## Dependence of the mean nearest-neighbour distance of RbHf2GaO6 (P4/mmm) on the biaxial strain in the (110) plane

Which biaxial strain in the (110) plane brings the mean nearest-neighbour distance of RbHf2GaO6 (P4/mmm) to 2.0766 Å, within 0.0020 Å, was established by successive PBEsol calculations with VASP. Calculations are available only at 0, +1.5, +3 and +4.5 %, so the search is confined to these settings.

At 0 %, the initial run yields 2.0635 Å. Because stretching a crystal usually moves its atoms apart, a result that is too low points to the side of the range where +1.5 % lies, and the run at that setting gave 2.0772 Å. This is close enough to the target of 2.0766 Å, and the search ended after two runs.